For TiCu (P4/nmm), the biaxial strain in the (110) plane is to be found at which the volume per atom equals 14.066 Å³ to within 0.020 Å³. The question is answered by calculations with PBEsol, using SIESTA. No settings other than -0.75, 0, +0.75 and +1.5 % were considered in the calculations.

The first run, at -0.75 %, gives 13.666 Å³. The next run used +0.75 %, which gave 13.934 Å³. This setting was chosen on the side indicated by physics, since stretching a crystal usually gives it more volume and the preceding value was too low. The target is estimated at about +1.49 % by a straight line through the two latest runs. The nearest setting that can be used is +1.5 %, and it gives 14.062 Å³. The target 14.066 Å³ is thereby reached within the tolerance, and no further runs were made.

A complete record of the runs, arranged in the order in which they were made, is given in the table below.

| strain (%) | volume per atom (Å³) |
|---|---|
| -0.75 | 13.666 |
| 0.75 | 13.934 |
| 1.5 | 14.062 |